# Adjusting biaxial strain in the (001) plane in Al2GaSb2As (Imm2) until the mean nearest-neighbour distance matches the target

I am searching for the biaxial strain in the (001) plane that brings the mean nearest-neighbour distance of Al2GaSb2As (Imm2) to 2.565 Å, within 0.001 Å. Each run is a PBE calculation in GPAW 26.7.0. My runs have to be done at one of 0, +0.5, +1 and +1.5 %.

The first run, at 0 %, gives 2.561 Å. Result is too low. From physics, stretching a crystal usually moves its atoms apart. Next I ran +0.5 %, and it gave 2.565 Å. Close enough to 2.565 Å. Search done.